Which of 10 crystals that contain molybdenum has a maximum zone-centre phonon frequency without LO shift of 297 cm⁻¹, within 20 cm⁻¹? The maximum zone-centre phonon frequency without LO shift is calculated with r2SCAN in VASP, one candidate at a time.

The mean atomic mass of each candidate is already known and is listed in the table below.

<table>
<tr><th>candidate</th><th>mean atomic mass (u)</th></tr>
<tr><td>MoC (P6_3/mmc)</td><td>54</td></tr>
<tr><td>PtMoSi (half-Heusler)</td><td>106</td></tr>
<tr><td>Al3Mo (I4/mmm)</td><td>44</td></tr>
<tr><td>W2Mo (P-3m1)</td><td>155</td></tr>
<tr><td>MoSiC2 (P-4m2)</td><td>37</td></tr>
<tr><td>NiMoSi (half-Heusler)</td><td>61</td></tr>
<tr><td>TiMoN2 (Pmm2)</td><td>43</td></tr>
<tr><td>PdMoSi (half-Heusler)</td><td>77</td></tr>
<tr><td>MoC (rock salt)</td><td>54</td></tr>
<tr><td>TaMo (Cmmm)</td><td>138</td></tr>
</table>

To choose among the candidates, we use what earlier results for crystals that contain molybdenum show: a higher mean atomic mass mostly comes with a lower maximum zone-centre phonon frequency without LO shift.

1. The first candidate is Al3Mo, with a maximum zone-centre phonon frequency without LO shift of 388 cm⁻¹.
2. Because this is too high, we try NiMoSi, which has a higher mean atomic mass (61 u), and obtain 292 cm⁻¹.

This is close enough to 297 cm⁻¹, so this crystal is the answer to the search.